## Strain along [11-20] under uniaxial stress as a control on the volume per atom of Sc2GaN3 (P-3m1)

At which strain along [11-20] under uniaxial stress does the volume per atom of Sc2GaN3 (P-3m1) come to 10.52 Å³, within 0.01 Å³? Calculations with PBEsol in VASP are used to answer this. Runs are possible at -2.4, -1.6, -0.8 and 0 % only, so the answer has to be one of these settings.

The first run, at 0 %, gives 10.60 Å³.

It is known that stretching a crystal usually gives it more volume. With the current value too high, this points to -0.8 %, and the result there is 10.56 Å³.

A straight line through the last two runs reaches the target at about -1.60 %. The nearest available setting is -1.6 %, which gives 10.52 Å³.

With this value inside the tolerance, the search stops after three runs.